### Tuning the volume per atom of SnPb4Se5 (I4/mmm) through the biaxial strain in the (001) plane

The aim is to find the biaxial strain in the (001) plane at which the volume per atom of SnPb4Se5 (I4/mmm) reaches 31.999 Å³, within 0.100 Å³. Calculations with RPBE in SIESTA 5.4.2 are used to answer this. At settings other than -2, -1, 0, +1 and +2 %, no runs could be done.

The first run, at 0 %, gives 31.434 Å³. Up to this point the value was too low. It is known that stretching a crystal usually gives it more volume, so the search moved to +1 % and obtained 32.003 Å³.

The result lies close enough to 31.999 Å³ to count as a match, and the search stopped here. If the runs are interpolated, the setting for exactly 31.999 Å³ is about +0.99 %.